We seek the biaxial strain in the (010) plane at which NbPb2SbO6 (Amm2) has a band gap of 1.59 eV, to within 0.01 eV. The band gap is calculated with RPBE using VASP 6.6.1. Before the calculations, each structure was relaxed using PBE. Consider only -1, 0, +1 and +2 %, since runs at any other setting are not possible here.

Start with 0 %. The result is 1.70 eV. Too high. To learn which way to move, a second run follows at -1 %, giving 1.58 eV. This lies within the tolerance, and the search ends.